The task is to find, among 9 crystals of three elements, the one with a band gap of 1.3 eV within 0.2 eV. Calculations with PBEsol in Quantum ESPRESSO 7.5 treat the candidates one by one.

Earlier calculations provide the formation energy of every candidate. The table shows these values.

| candidate | formation energy (eV/atom) |
|---|---|
| HfSi3O8 (C2) | -2.963 |
| LaAlO3 (I4/mcm) | -3.414 |
| TiPN3 (Amm2) | -0.949 |
| Co3Ni2Ru (Pmmm) | 0.095 |
| Al2AsP (Pmm2) | -0.501 |
| LiCdPt6 (P4/mmm) | -0.270 |
| Rb3ZnCl5 (I4/mcm) | -1.775 |
| TiV3Mn8 (P-4m2) | -0.170 |
| Ga3AsN2 (P6_3mc) | -0.201 |

Among crystals of three elements, a higher formation energy mostly goes with a smaller band gap, according to earlier results. The search uses this to choose candidates.

The first candidate is Co3Ni2Ru. Its band gap is 0.0 eV. The result falls short of the target. The search moves to a lower formation energy and takes Al2AsP (-0.501 eV/atom), which gives 1.3 eV. This crystal is the one the search looks for, so the search stops here.